Using CP2K and PBE, the mean nearest-neighbour distance is calculated for candidates from a set of 16 crystals of space group Pm that contain oxygen, one at a time, until a value within 0.02 Å of 1.94 Å is found. Each candidate is listed with its mean atomic mass, which does not need to be calculated.

| candidate | mean atomic mass (u) |
|---|---|
| ZrHfGeSnO8 | 49 |
| MgZn7O8 | 38 |
| ZrSi2SnO8 | 33 |
| Zr2HfTiO8 | 45 |
| HfTi3O8 | 38 |
| MgCd7O8 | 59 |
| HfTi2VO8 | 38 |
| TaNbAs2O8 | 46 |
| Zn2CdSnO4 | 53 |
| Ti3GeO8 | 29 |
| LaLuSc2O6 | 50 |
| TaSbO5 | 55 |
| BaTiO3 | 47 |
| LaLuY2O6 | 59 |
| La2LuYO6 | 64 |
| TaNb2VO10 | 41 |

The choice is guided by earlier results for crystals of space group Pm that contain oxygen: in these, the mean nearest-neighbour distance is mostly larger where the mean atomic mass is higher. The first candidate is La2LuYO6. Its mean nearest-neighbour distance is 2.28 Å. Above target. Selecting a lower mean atomic mass: TaNb2VO10, mean atomic mass 41 u, result 1.83 Å. Joining the last two results by a straight line gives a mean atomic mass of about 47 u for the target. The closest candidate left is BaTiO3, at 47 u, which yields 2.07 Å. From a linear estimate, the target corresponds to a mean atomic mass near 44 u. Zr2HfTiO8, with 45 u, is the nearest remaining choice and gives 1.94 Å. This crystal meets the criterion, which concludes the search.